To find the biaxial strain in the (001) plane that gives Be2C (antifluorite) a mean nearest-neighbour distance of 1.887 Å (within 0.002 Å), I ran ABINIT with PBEsol at several settings. The calculations can only be done at -1.6, -0.8, 0, +0.8 and +1.6 %, so those are the values to pick from.

I began with a run at 0 %. It came out at 1.866 Å. The value so far is too low. We know that stretching a crystal usually moves its atoms apart. So I tried +0.8 % next. It gives 1.876 Å. A straight line through the last two runs reaches the target at about +1.68 %. The nearest available setting is +1.6 %. It gave 1.886 Å. This lies within the tolerance of the target. The search took three runs.